### Finding the uniaxial strain along z that gives HgS (zinc blende) a target pressure

We search for the uniaxial strain along z at which the pressure of HgS (zinc blende) reaches -1.7 GPa within 0.1 GPa, computing each run with LDA in the unnamed code. Runs are possible only at -3, -2.5, -2, -1.5, -1, -0.5, +0.5, +1, +1.5, +2, +2.5 and +3 %, and the search therefore stays within this set.

The first run, at -1 %, gives 0.7 GPa.

The current value is too high. Since stretching a crystal lowers the pressure in it, the search moves to +2.5 %, which gives -1.6 GPa.

The value falls within the tolerance. We stop the search.